For LiF (CsCl type), the goal is a band gap of 8.05 eV within 0.04 eV, and the volume per atom that gives it is sought through PBE calculations in the unnamed code. Runs are possible at 7.791, 7.951, 7.966, 8.136, 8.169, 8.384, 8.64, 8.891, 9.038 and 10.278 Å³ only, so the answer has to be one of these settings.

At 8.891 Å³, the first run yields 7.05 eV. Since the value is below the target and a single run gives no direction, a second run follows at 7.966 Å³, giving 7.93 eV. According to a straight line through the two latest runs, the target should be met near 7.840 Å³. The nearest setting, 7.791 Å³, gives 8.13 eV. The runs at 7.791 Å³ and 7.966 Å³ lie on either side of the target, so 7.951 Å³ is chosen next. The result is 7.95 eV. Between 7.791 Å³ and 7.951 Å³, two neighbouring settings, the result passes through 8.05 eV, but neither one lies within the tolerance. The nearest result is 8.13 eV for 7.791 Å³. A straight line between them would reach the target at roughly 7.862 Å³.